**Exercise: finding a target shear modulus among crystals that contain barium**

We search 11 crystals that contain barium for a shear modulus of 62.0 GPa, with a tolerance of 2.0 GPa, calculating one candidate at a time with SevenNet-0 in SevenNet 0.13.0.

The following table gives the volume per atom for each candidate, as found in earlier calculations.

| candidate | volume per atom (Å³) |
|---|---|
| Ba3Nb2SnO9 (P-3m1) | 14.6 |
| BaSrTa2O6 (Amm2) | 14.0 |
| BaCaFeH6 (F-43m) | 11.9 |
| BaSrIn2O5 (Cm) | 17.0 |
| BaSr2Nb3O9 (P-3m1) | 13.9 |
| Ba3Sc2HfO9 (P-3m1) | 15.0 |
| BaZrO2F2 (R3m) | 15.2 |
| Ba4Sb3 (I-43d) | 42.4 |
| KBa4P3O (I4/mcm) | 30.3 |
| Ba3ZrSn2O9 (Cmmm) | 14.9 |
| BaSr3HF7 (Amm2) | 17.7 |

In earlier results for crystals that contain barium, crystals with a larger volume per atom have usually had a lower shear modulus. The search makes use of this trend. First, Ba3ZrSn2O9 is calculated, giving a shear modulus of 83.6 GPa. The result is above the target, so we move to a crystal with a larger volume per atom. We choose BaSr3HF7 (17.7 Å³), which gives 25.4 GPa. From a straight line through the two most recent results, we need a volume per atom of about 15.9 Å³. BaZrO2F2, with 15.2 Å³, is the closest of the remaining candidates and gives 25.6 GPa. The value lies below the target, and the next choice is therefore Ba3Sc2HfO9, with a smaller volume per atom of 15.0 Å³. Its result is 61.6 GPa. That matches the target of 62.0 GPa within the tolerance, and the search is complete after four runs.